Which of the 12 crystals that contain tungsten has a density of 9.37 g/cm³, to within 0.40 g/cm³? The density is calculated for one candidate at a time with PBEsol in GPAW 26.7.0. Below, the candidates are listed together with their mean atomic mass, which is known beforehand.

```
candidate,structure,mean atomic mass (u)
Zn3W,Cu3Au type,95.00
Ru6WMo,P-6m2,110.78
Co3Ir3W2,Amm2,140.14
Zr2TiWSi4,Pmm2,65.81
YTaW2Mo2,Imm2,138.24
CaWS4,I4_1/a,58.69
WMoB8,C2/m,36.63
Ta2Co9W,R3m,89.68
K3NaW2O6,P-3,50.33
VW,Cmmm,117.39
Ba2NiWSe6,Fm-3m,99.10
WPb2,P6_222,199.41
```

In earlier results for crystals that contain tungsten, crystals whose mean atomic mass is higher mostly have a density that is higher as well. This trend steers the search.

The search starts with VW. Its density comes out at 13.55 g/cm³.

Too high. The next choice is Ta2Co9W, whose mean atomic mass of 89.68 u is lower, and it yields 12.98 g/cm³.

The result lies above the target. We therefore move to a lower mean atomic mass and try K3NaW2O6 (50.33 u), which gives 4.14 g/cm³.

From the last two results, a linear estimate places the target at about 73.61 u in mean atomic mass. Among those left, Zr2TiWSi4 is nearest, with 65.81 u, and returns 6.75 g/cm³.

The search ends here without a match. On the basis of the results so far and the rule guiding the search, the wanted crystal should have a mean atomic mass between 65.81 u and 89.68 u, but none of the candidates not yet calculated falls in that range. The closest result was that of Zr2TiWSi4, at 6.75 g/cm³.